**Matching a target electron affinity within a set of films with (10-10) faces**

We want to find, among 16 films with (10-10) faces, one whose electron affinity is 1.57 eV to within 0.10 eV. Each candidate is calculated in turn with PBE+D3(BJ) in GPAW. These calculations start from structures that had already been relaxed with PBEsol. Below is the band gap of every candidate as obtained in earlier calculations.

| candidate | crystal structure | film | band gap (eV) |
|---|---|---|---|
| MgO(10-10) | – | 14 Å, Mg at the surface | 2.940 |
| ZnTe(10-10) | – | 7 Å, Te at the surface | 1.831 |
| Cd4TeSe3(10-10) | – | 15 Å, Te at the surface | 0.689 |
| Li2HCl(10-10) | R-3m | 4.8 Å | 3.886 |
| ZnS(10-10) | wurtzite | 6.6 Å | 2.429 |
| BP(10-10) | wurtzite | 16.5 Å | 0.423 |
| ZnO(10-10) | wurtzite | 11.2 Å | 0.913 |
| Cd4Se3S(10-10) | – | 15 Å, S at the surface | 1.178 |
| Sr2MgH6(10-10) | P-3m1 | 18.7 Å | 1.663 |
| MgSe(10-10) | wurtzite | 7.3 Å | 2.799 |
| GaSb(10-10) | wurtzite | 14.9 Å | 0.442 |
| LiGaS2(10-10) | P-3m1 | 12.2 Å | 1.524 |
| Mg4CdO5(10-10) | – | 14 Å, Cd at the surface | 1.528 |
| GaP(10-10) | wurtzite | 6.6 Å | 1.545 |
| CdTe(10-10) | wurtzite | 7.9 Å | 1.437 |
| CdSe(10-10) | – | 15 Å, Se at the surface | 1.109 |

To pick candidates, we rely on what earlier results for films with (10-10) faces show: those with a larger band gap mostly have a smaller electron affinity.

A first calculation for BP(10-10) gives an electron affinity of 4.46 eV. The target lies below this value. The next crystal should have a larger band gap, and MgO(10-10), at 2.940 eV, is chosen. Its result is 2.48 eV. That is too high, so a crystal with a larger band gap is next: Li2HCl(10-10), whose band gap is 3.886 eV. It gives 1.53 eV. This crystal meets the tolerance, and the search closes after three runs.